# Finding a wanted longitudinal speed of sound among crystals of two elements

Here we go through 14 crystals of two elements, calculating the longitudinal speed of sound of one at a time with LDA in CP2K, until one reaches 3.69 km/s within 0.30 km/s.

From earlier calculations, the candidates have the following volumes per atom.

```
candidate    structure  volume per atom (Å³)
AlN        zinc blende                 10.17
LaSb         rock salt                 32.97
NiSe       zinc blende                 17.57
GeSn3             P2/m                 30.14
GePb2         fluorite                 28.33
CuTe         rock salt                 19.55
FeO          rock salt                  9.21
CdTe         rock salt                 26.62
TiB2            P6/mmm                  8.16
AlNi         CsCl type                 11.25
ZnAg           WC type                 15.00
AsI3             P-31m                 35.61
Si7Ge            P-43m                 19.81
CaGe2           P6_3mc                 22.32
```

Earlier work on crystals of two elements shows that their longitudinal speeds of sound mostly fall as their volumes per atom grow, so the volume per atom of a candidate is a fair guide to its longitudinal speed of sound.

The search begins with CaGe2. Its calculated longitudinal speed of sound is 4.87 km/s.

We need a lower value, so we choose CdTe with its larger volume per atom of 26.62 Å³. It gives 3.54 km/s.

So this is the crystal that matches the target of 3.69 km/s, and the search ends.